### The minimum direct gap of Al2GaInO6 (Cm) as a function of biaxial strain in the (001) plane: search for the target value

For Al2GaInO6 (Cm), the biaxial strain in the (001) plane giving a minimum direct gap of 2.06 eV within 0.01 eV is located with PBE calculations in Quantum ESPRESSO. Calculations can be carried out only at -0.5, 0, +0.5 and +1 %.

At 0 %, a value of 2.02 eV is obtained. The value is too low. To find which way to go, a run at +1 % is made, giving 1.92 eV. A straight line through the last two runs reaches the target at about −0.40 %. The nearest available setting is −0.5 %, which gives 2.06 eV. The target of 2.06 eV is thus met within the tolerance, and the search is concluded after three runs.